We look for the pressure at which Pd (fcc) has a product of resistivity and mean free path of 3.94 ×10⁻¹⁶ Ω m², within 0.01 ×10⁻¹⁶ Ω m², using WC in Elk. Structure relaxation had been done separately, with PBEsol. The set of possible settings is limited to 0, 2, 4, 6 and 8 GPa.

At 2 GPa, the first result is 4.06 ×10⁻¹⁶ Ω m².

Too high so far, and with one point the direction is unknown. The run at 6 GPa gives 3.97 ×10⁻¹⁶ Ω m².

A linear estimate from the last two runs puts the target near 7.3 GPa. We run at 8 GPa, the closest setting available, and get 3.94 ×10⁻¹⁶ Ω m².

This meets the target of 3.94 ×10⁻¹⁶ Ω m² within the tolerance, so no further runs are needed. In total the search took three runs.

The table below lists every run described above, in the order in which it was made.

```
pressure (GPa)  resistivity × mean free path (×10⁻¹⁶ Ω m²)
2                                                     4.06
6                                                     3.97
8                                                     3.94
```